## Screening crystals with the wurtzite structure by minimum direct gap

The task is to find, among 10 crystals with the wurtzite structure, one whose minimum direct gap is 1.039 eV within 0.090 eV. The minimum direct gap comes from PBE+D4 calculations in CP2K, run for one candidate at a time. The table lists the volume per atom for each candidate, as obtained in earlier calculations.

<table>
<tr><th>candidate</th><th>volume per atom (Å³)</th></tr>
<tr><td>CdTe</td><td>34.90</td></tr>
<tr><td>BP</td><td>11.36</td></tr>
<tr><td>CuI</td><td>27.61</td></tr>
<tr><td>CdS</td><td>25.23</td></tr>
<tr><td>AlP</td><td>20.28</td></tr>
<tr><td>AlN</td><td>10.35</td></tr>
<tr><td>AlSb</td><td>29.13</td></tr>
<tr><td>CdSe</td><td>28.92</td></tr>
<tr><td>InP</td><td>25.77</td></tr>
<tr><td>GaP</td><td>20.21</td></tr>
</table>

The choice follows a trend seen in earlier results for crystals with the wurtzite structure: those with a larger volume per atom mostly have a smaller minimum direct gap.

Starting with CuI, the calculated minimum direct gap is 1.219 eV.

The last result lies above the target. Going to a larger volume per atom, the choice is AlSb with 29.13 Å³, giving 1.032 eV.

That matches the target within the tolerance, so the search stops with this crystal.